The objective was a lattice parameter a of 2.9755 Å (tolerance 0.0010 Å) for GaRu (CsCl type), adjusted through the pressure. Runs were done in UPET 0.3.1 with PET-MAD-S 1.6. Runs were restricted to 0, 1.5, 3, 4.5 and 6 GPa.

Run one was done at 0 GPa and gave 2.9982 Å. It was known that pressure usually shortens the lattice parameters. As the current value was too high, the search moved to 1.5 GPa, which gave 2.9903 Å. By linear estimate from the two latest runs, the target lay near 4.3 GPa. The next run used 4.5 GPa and gave 2.9754 Å. The result met the target of 2.9755 Å within the tolerance, so no further runs were made.